## Effect of share of Si replaced by Ge on the lattice parameter c of WSi2 (I4/mmm)

Calculations with HSE06 in the unnamed code locate the share of Si replaced by Ge that brings the lattice parameter c of WSi2 (I4/mmm) to 8.15 Å, within 0.02 Å. Results are available solely for 0, 12.5, 62.5, 87.5 and 100 %.

Initially, at 87.5 %, the value is 8.11 Å. The result falls short of the target, and a single run fixes no direction, so a trial at 12.5 % is made, giving 7.84 Å. A linear estimate places the target at about 99 %. The run at the nearest setting, 100 %, yields 8.15 Å. The target of 8.15 Å is thus met within the tolerance.